To find the biaxial strain in the (010) plane that gives Nb8C5N (Cmmm) a mean nearest-neighbour distance of 2.1852 Å (within 0.0006 Å), I ran a series of PET-OMat-S calculations in UPET 0.3.1. Of all the settings one might want, only -1.5, -1, -0.5 and 0 % can actually be computed.

The first run, at 0 %, gives 2.1864 Å. So far the result is too high, and because stretching a crystal usually moves its atoms apart, the search moves to -0.5 %. That run gives 2.1848 Å. This result is close enough to 2.1852 Å, and the search ends after two runs.